The volume per atom of Si3N4 (P6_3/m) depends on the pressure, and PBE+D3(BJ) runs in SIESTA are used to find where it reaches 10.28 Å³, within 0.02 Å³. Calculations can be performed at 0, 3, 6 and 9 GPa only.

Starting at 0 GPa, the run returns 10.53 Å³.

The current value is too high. Since pressure lowers the volume per atom, the next run uses 6 GPa, which gives 10.27 Å³.

That lies within the tolerance, which ends the search.